We look for the share of Ce replaced by Zr that brings the volume per atom of CeO2 (fluorite) to 13.1 Å³ (tolerance 0.1 Å³), calculating with PBEsol in VASP. Calculations can be done at 0, 25, 75 and 100 % and at no other setting.

The first run, at 25 %, gives 12.5 Å³. That is too low. One run alone does not tell which way to go, so the next is at 75 %. It gives 11.4 Å³. Since the last step led away from the target, the next run is at 0 %, on the opposite side. It gives 13.1 Å³. This meets the target, and we stop.